### The biaxial strain in the (001) plane at which BaSrMo2O6 (P4/mmm) reaches a given mean nearest-neighbour distance

At what biaxial strain in the (001) plane does the mean nearest-neighbour distance of BaSrMo2O6 (P4/mmm) come to 2.121 Å, within 0.002 Å? This is answered by calculations with PBEsol, carried out in VASP. The data set contains runs for -3.6, -2.4, -1.2 and 0 %, and for no other settings.

Starting at 0 %, the calculation gives 2.149 Å. At this point the value is too high. The search continues on the side given by the fact that stretching a crystal usually moves its atoms apart, which leads to -2.4 % and a result of 2.122 Å. That lies close enough to the target of 2.121 Å, so no further runs are needed.